The question was which of 9 point defects in crystals that contain selenium had a change in volume per atom of −1.5 %, within 0.1 %. It was answered by LDA calculations in CP2K, one candidate after another. Before the search, the distance to the site's neighbours of each candidate was already known from earlier calculations:

| candidate | crystal structure | defect | mean distance to neighbours (Å) |
|---|---|---|---|
| Mo2TeSe3 | P3m1 | As-doped, −1.5% biaxial strain in the (0001) plane, cell of 54 atoms | 2.528 |
| Sn3SeS5 | P3m1 | 5% Cl | 2.739 |
| SnPb2TeSe2 | C2/m | Ga-doped, cell of 30 atoms | 2.940 |
| GaIn2Te2Se | P3m1 | 25% Pb | 3.160 |
| GaSe | R3m | Hg-doped, cell of 28 atoms | 2.612 |
| Mo4Te5Se3 | P3m1 | In-doped, cell of 36 atoms | 2.847 |
| Zn2SeS | I-42m | 25% P | 2.294 |
| Zn8Se3S5 | P3m1 | 12.5% Cu | 2.318 |
| Al8Se7S | Pm | Sb-doped, cell of 32 atoms | 2.602 |

For point defects in crystals that contain selenium, earlier results indicated that the change in volume per atom is mostly larger where the distance to the site's neighbours is larger. This was used to pick candidates. The first candidate was Hg-doped GaSe, with a change in volume per atom of −0.2 %. The value exceeded the target, so the search moved to a smaller distance to the site's neighbours, taking Zn8Se3S5 with 12.5% Cu (2.318 Å). It gave −1.5 %. This crystal satisfied the target within the tolerance, and no further candidates were checked.